# Tuning the density of states near the Fermi level of AlMo (Cmmm) by strain along [100] under uniaxial stress

The aim is to find the strain along [100] under uniaxial stress at which the density of states near the Fermi level of AlMo (Cmmm) reaches 0.558 states/eV per atom, within 0.004 states/eV per atom. Calculations with r2SCAN in GPAW are used to answer this. Runs can be carried out at 0, +1.5, +3 and +4.5 %, and at no other settings.

Starting at +4.5 %, the calculation returns 0.609 states/eV per atom. Because the opening run at the extreme end of the range already produced a value above the target, the search could move in one direction only. At +3 % the result was 0.584 states/eV per atom. Drawing a straight line through the two most recent results puts the target near +1.4 %. The closest setting that can be used, +1.5 %, yields 0.558 states/eV per atom. With this value inside the tolerance, no further runs are needed.

The following table collects every run described in this article, arranged in the sequence in which it was performed.

| strain (%) | DOS within 0.2 eV of the Fermi level (states/eV per atom) |
|---|---|
| 4.5 | 0.609 |
| 3 | 0.584 |
| 1.5 | 0.558 |